At which strain along [0001] under uniaxial stress does the transverse strain of SiO2 (P3_121) reach 0.302 %, within 0.040 %? To answer this I ran calculations with BKS in LAMMPS. Only the settings -2, -1, +1 and +2 % can be run, and no values in between.

A first run at -2 % gave a value of 0.398 %.

It is known that a crystal that is stretched in one direction usually shrinks across it. As the value was too high, the next run used +1 %, and the result was -0.136 %.

A linear estimate based on the last two runs gives about -1.5 %, so I took the nearest available setting, -1 %. It gave 0.176 %.

I was not able to find a setting that reaches the target. The results for -2 % and -1 %, which are adjacent among the available settings, bracket 0.302 % without either being within the tolerance. The closest result is that of -2 %, 0.398 %. On a straight line between the two, the target would be reached at about -1.6 %.